Finding the biaxial strain in the (001) plane that gives Sr3Ti2O7 (I4/mmm) the wanted volume per atom

Using PBE in Quantum ESPRESSO 7.5, we look for the biaxial strain in the (001) plane at which the volume per atom of Sr3Ti2O7 (I4/mmm) equals 12.866 Å³ to within 0.030 Å³. Keep in mind that calculations are available only at -2, -1, 0, +1 and +2 %, so the answer has to be one of these settings.

The calculation at 0 % comes out at 13.207 Å³. So far the result is too high. Recall that stretching a crystal usually gives it more volume. Following that, we try -2 % next and obtain 12.866 Å³. That is close enough to the target of 12.866 Å³, and the search ends after two runs.